## On the pressure required for a given volume per atom of Sr2TiSnO6 (P4/mmm)

For Sr2TiSnO6 (P4/mmm), the pressure is sought at which the volume per atom equals 12.73 Å³ within a tolerance of 0.03 Å³. The calculations are done with PBE in ABINIT 10.8.3. Only the settings 0, 2, 4 and 8 GPa are available for the runs.

The initial calculation at 0 GPa yields 13.04 Å³. With the value too high, the choice of the next setting follows from physics: pressure lowers the volume per atom. The run at 4 GPa gives 12.73 Å³. This lies within the tolerance of the target value, and no further runs are needed.